To find the pressure at which KLuAg8Sb4 (C2/m) has a lattice parameter c of 8.494 Å (within 0.010 Å), I ran a series of PBE calculations with the unnamed code. Runs are only possible at 0, 1.5, 3, 4.5 and 6 GPa, so the answer has to come from one of those settings.

The first run, at 6 GPa, gives 8.322 Å.

Because pressure usually shortens the lattice parameters, a result that is too low points toward 3 GPa. Running that setting gives 8.434 Å.

A straight line through the last two runs reaches the target at about 1.4 GPa. The nearest available setting is 1.5 GPa, which gives 8.496 Å.

That meets the target within the tolerance, so we can stop here.